Goal: find the biaxial strain in the (001) plane at which the band gap of Mo4Te7Se (Pm) is 0.72 eV, give or take 0.01 eV. The calculations are done with SCAN in VASP 6.6.1. The structures used here come from an earlier relaxation with rev-vdW-DF2. The available settings are -2.4, -1.6, -0.8 and 0 %, and no others can be run.

We start at 0 % and get 0.81 eV. The first run already used the setting at one end of the range, and the result came out too high. That leaves only the settings on one side, so the next run uses -0.8 %, which gives 0.80 eV. The last step went the right way but not far enough, so we go further, to -1.6 %. It gives 0.77 eV. A linear estimate based on the last two runs lands at about -2.93 %. The run at the nearest setting, -2.4 %, gives 0.72 eV. With that, the result is inside the tolerance and no further runs are needed.